We search 8 crystals with the cubic Laves structure for one with a maximum atomic spin moment of 2.497 μB within 0.070 μB, calculating maximum atomic spin moment with r2SCAN in the unnamed code for one candidate at a time.

Earlier calculations give the density of states near the Fermi level of each candidate:

| candidate | DOS within 0.2 eV of the Fermi level (states/eV per atom) |
|---|---|
| HfCo2 | 0.485 |
| ScCo2 | 0.968 |
| LuCo2 | 1.037 |
| ThFe2 | 1.168 |
| TaCo2 | 0.778 |
| ErAl2 | 0.947 |
| DyAl2 | 2.006 |
| TiZn2 | 0.425 |

Earlier results for crystals with the cubic Laves structure show that a higher density of states near the Fermi level mostly accompanies a larger maximum atomic spin moment. This trend guides the choice of candidates.

The first calculation, for LuCo2, yields 1.519 μB. The result is too low. Next is a crystal with a higher density of states near the Fermi level: ThFe2, with 1.168 states/eV per atom. It gives 2.528 μB. The crystal therefore matches the target of 2.497 μB within tolerance, after two runs.